Calculations with vdW-DF-cx in SIESTA were used to find the biaxial strain in the (001) plane at which MnAu2 (I4/mmm) attains a mean nearest-neighbour distance of 2.7470 Å, within 0.0020 Å. Only the values 0, +0.8, +1.6 and +2.4 % can be sampled in the calculations.

The calculation at 0 %, the first of the series, gave 2.7348 Å. The result up to this point was too low. This, together with the fact that stretching a crystal usually moves its atoms apart, led to +0.8 % being calculated next, and 2.7470 Å was obtained. This result is within the tolerance, so the search was concluded.